We ask what pressure brings the mean nearest-neighbour distance of KLaSn2O6 (P4/mmm) to 2.1888 Å, allowing a deviation of 0.0020 Å. The answer is sought through calculations with CHGNet 0.3.0 in the chgnet package. It should be kept in mind that the available settings are restricted to 0, 2.5, 5, 7.5 and 10 GPa, and no calculation can be performed between or beyond them.

The first run, at 7.5 GPa, gives 2.1775 Å.
It is known that pressure usually brings the atoms closer together. With the current value too low, this fixes the side on which the search must continue, and the run with 5 GPa returned 2.1875 Å.
The result falls within the tolerance of the target, and the search is complete after two runs.